We sought, among 8 crystals of space group Cm that contain phosphorus, a crystal with an effective hole mass of 0.223 mₑ to within 0.007 mₑ. Candidates were calculated one after another with mBJ using VASP. The crystal structures had previously been relaxed with r2SCAN.

The following table gives the band gap of the candidates, taken from earlier calculations.

| candidate | band gap (eV) |
|---|---|
| GaAlP2 | 2.45 |
| Al4Ga2AsP5 | 2.22 |
| Al12SbAs2P9 | 1.63 |
| In6SbAsP4 | 0.88 |
| Al8In2Sb5P5 | 1.04 |
| Al6GaP7 | 2.42 |
| B6AsP5 | 1.89 |
| AlIn3SbAsP2 | 0.90 |

The choice of candidates was guided by earlier results for crystals of space group Cm that contain phosphorus, in which a larger band gap mostly goes with a larger effective hole mass. The first candidate, B6AsP5, gives an effective hole mass of 0.322 mₑ. Since the result is too high, Al8In2Sb5P5, whose band gap is smaller at 1.04 eV, was calculated next, giving 0.374 mₑ. The value for Al8In2Sb5P5 departs further from the target, against the expected trend, so the band gap evidently does not determine the outcome alone. As the result exceeds the target, we turned to a crystal with a smaller band gap, namely In6SbAsP4 (0.88 eV), which yields 0.182 mₑ. Fitting a straight line to the last two points, the target corresponds to a band gap near 0.91 eV. AlIn3SbAsP2, at 0.90 eV, is the nearest candidate left and yields 0.226 mₑ. This agrees with the target of 0.223 mₑ within the tolerance, so this crystal is the one sought, identified after four runs.